Search over number of layers for a target band gap of GeSe (Pnma)

A search was made for the number of layers that brought the band gap of GeSe (Pnma) to 1.222 eV, within 0.010 eV, using calculations with r2SCAN in GPAW. These calculations were performed on structures relaxed in advance with rev-vdW-DF2. The calculations were restricted to 1, 2, 3 and 4 layers, and no other settings were available.

The search began at 1 layer, where the result was 1.290 eV. Because the opening run sat at an extreme of the range and its result exceeded the target, the search continued from the one side left open. Setting 2 layers was tried next and yielded 1.216 eV. This value satisfied the tolerance set for the target, and the search finished after two runs in total.